# The share of Si replaced by Ge at which Si3P4 (P6_3/m) has the wanted volume per atom

The question is which share of Si replaced by Ge gives Si3P4 (P6_3/m) a volume per atom of 21.8 Å³, to within 0.1 Å³. I answered it with PBE calculations in GPAW 26.7.0. Runs are only available at 0, 33.3, 66.7, 83.3 and 100 %.

The first run, at 83.3 %, gives 23.8 Å³. Too high, but one run can't show which way to move. A second run at 100 %: 24.2 Å³.

That made it worse, so the next run is at 66.7 % on the other side, giving 23.5 Å³. That moved the right way but too little. At 0 % I get 21.9 Å³. That meets the target: 0 % gives 21.9 Å³, against 21.8 Å³, after four runs.